This section determines the biaxial strain in the (0001) plane that brings the volume per atom of BaAlGeH (P3m1) to 20.70 Å³, to within 0.02 Å³, using CHGNet 0.3.0+D3(BJ) as implemented in the chgnet package. Calculations are available only at the settings -2, -1, 0, +1 and +2 %.

The first run, at 0 %, gives 20.80 Å³. At this stage the value was too high. It is known that stretching a crystal usually gives it more volume. The search therefore turned to -2 %, and the result was 20.54 Å³. A linear estimate from the last two results places the target near -0.8 %. The closest setting that can be used is -1 %, and it yields 20.70 Å³. That result is within the tolerance, and the search is complete after three runs.